# Tuning the density of Ba2TiSnO6 (P4mm) by biaxial strain in the (001) plane

Target: density of Ba2TiSnO6 (P4mm) equal to 6.53 g/cm³, tolerance 0.01 g/cm³. Variable: biaxial strain in the (001) plane. Method: PET-MAD-S 1.6. Program: UPET. Runs are available only at the following settings: -1, -0.5, 0, +0.5 and +1 %.

Run 1, at 0 %: 6.58 g/cm³.

Because stretching a crystal usually lowers its density, and the value obtained so far is too high, the search moves to +0.5 %. This run gives 6.53 g/cm³.

This is within the tolerance, and the search ends.